This search uses PBE+D3(BJ) in VASP to find out at which biaxial strain in the (0001) plane the strain normal to the plane of TiSn2S6 (P-3m1) comes to 0.546 %, within 0.100 %. The available settings are limited to -1.6, -0.8, +0.8 and +1.6 %.

Run one is at +1.6 % and comes out at −1.183 %. So far the result is too low, and a crystal that is stretched in a plane usually gets thinner across it. That points to −0.8 %, and the run there gives 0.547 %. That is within tolerance of the target, so the search stops here after two runs.